Selecting a crystal with a prescribed density of states near the Fermi level from crystals that contain tantalum

To find a density of states near the Fermi level of 0.713 states/eV per atom within 0.020 states/eV per atom among 13 crystals that contain tantalum, the candidates are calculated one by one with rSCAN in GPAW.

The mean nearest-neighbour distance of the candidates, as obtained in earlier calculations, is summarised in the following table.

```
candidate  structure  mean nearest-neighbour distance (Å)
Ta2AsP          Imm2                               2.5494
TaC        rock salt                               2.2288
TaAs         WC type                               2.6167
TaMo       CsCl type                               2.7846
TaGa            Cmmm                               2.7546
HfTaC2          R-3m                               2.2563
TaNbW2       Heusler                               2.7929
TiTaAlW         P4mm                               2.7583
TaWMo2       Heusler                               2.7580
TaAl         WC type                               2.8582
Ta3Ga2        P4/mbm                               2.5638
TaVC2           R-3m                               2.1444
TaN        rock salt                               2.1959
```

Within crystals that contain tantalum, earlier results link a larger mean nearest-neighbour distance to a higher density of states near the Fermi level in most cases. The candidates are chosen accordingly. First, Ta3Ga2 is calculated, giving a density of states near the Fermi level of 0.300 states/eV per atom. To raise the value, the next candidate is TaNbW2, with a larger mean nearest-neighbour distance of 2.7929 Å. Its result is 0.707 states/eV per atom. This is the crystal that was looked for, and the search ends.